Runs with PBE in VASP were used to locate the share of Ta replaced by Sb at which the density of NaTaO3 (Pnma) equals 6.749 g/cm³ to within 0.070 g/cm³. Runs are restricted to the following settings: 0, 25, 50, 75 and 100 %.

The first run is at 0 % and gives 6.897 g/cm³.

The first result, taken at the outermost setting, exceeded the target. The search can only move one way from there, so 25 % followed, giving 6.540 g/cm³.

There is no setting between 0 % and 25 %, and the target of 6.749 g/cm³ sits between their results without either being within the tolerance. The closest is 0 %, giving 6.897 g/cm³. A linear estimate for the target is about 10 %.